The aim here is to find the pressure at which ZnCd2Te3 (I-4m2) has a lattice parameter a of 4.3578 Å, to within 0.0060 Å, using PBEsol in GPAW. Runs can be carried out at 0, 1, 2, 3 and 4 GPa but not in between or beyond these settings.

The search begins at 0 GPa, with a result of 4.4733 Å. It is well established that pressure usually shortens the lattice parameters. With the current value too high, the sensible next choice is 1 GPa, and it yields 4.4412 Å.

From a linear estimate based on the last two runs, the target lies at about 3.6 GPa. Running at 4 GPa, the nearest available setting, yields 4.3612 Å. That is within the tolerance, so the search stops here.